At which thickness of a film with (11-20) faces does the band gap of BN (wurtzite) reach 3.92 eV, within 0.01 eV? Calculations with LDA in Quantum ESPRESSO should answer this. All structures had been relaxed with PBE before these calculations. The choice is limited to 5.1, 7.7, 10.2 and 12.8 Å. Settings in between can't be run.

We start at 5.1 Å and get 3.78 eV. Too low on the first run, at the edge of the range. Only one direction is left to search. With 10.2 Å, the result is 3.90 eV. That was the right way, though not far enough. A run further on, at 12.8 Å, gives 3.92 eV. Good enough. The search is finished.